# Exercise: setting the shortest interatomic distance of HfN (rock salt) by changing the pressure

Here the task is to tune the pressure until the shortest interatomic distance of HfN (rock salt) is 2.164 Å, within 0.009 Å. The runs are done with PBE in the unnamed plane-wave code. The available runs cover -2, -1, 0, 3, 7, 15, 30, 50, 75 and 100 GPa, and no other settings.

Starting at 0 GPa, we obtain 2.274 Å.

We move to 50 GPa, since the value so far is too high and pressure usually brings the atoms closer together. This run gives 2.170 Å.

That is close enough to the target of 2.164 Å, and we stop after two runs.